The elastic constant C11 across crystals of space group I-4m2: a search for one value

We search 12 crystals of space group I-4m2 for an elastic constant C11 of 496.11 GPa, within 20.00 GPa, calculating one candidate at a time with PET-MAD-S 1.6 in UPET. We already know the mean nearest-neighbour distance of each candidate from previous calculations. The values are as follows.

<table>
<tr><th>candidate</th><th>mean nearest-neighbour distance (Å)</th></tr>
<tr><td>AlIn2SbP2</td><td>2.5331</td></tr>
<tr><td>CaMgHN</td><td>2.2481</td></tr>
<tr><td>AlIn2As2P</td><td>2.5162</td></tr>
<tr><td>Ga5As4P</td><td>2.4316</td></tr>
<tr><td>SrZnAu5</td><td>2.8133</td></tr>
<tr><td>TiMoN</td><td>2.0498</td></tr>
<tr><td>W4BO</td><td>2.1714</td></tr>
<tr><td>AlCuPt2</td><td>2.6401</td></tr>
<tr><td>Zr2Hf2CN2</td><td>2.2537</td></tr>
<tr><td>Mg3Be2Se4S</td><td>2.3897</td></tr>
<tr><td>NbWO4</td><td>1.9918</td></tr>
<tr><td>AlIn2Sb3</td><td>2.7555</td></tr>
</table>

Among crystals of space group I-4m2, a larger mean nearest-neighbour distance mostly goes with a lower elastic constant C11, according to earlier results. This guides our next pick. For Zr2Hf2CN2, our first candidate, the elastic constant C11 is 390.19 GPa. Since the value lies below the target, we move to a smaller mean nearest-neighbour distance and take TiMoN, at 2.0498 Å. It yields 484.62 GPa. That value matches the target, 496.11 GPa, and the search ends after two runs.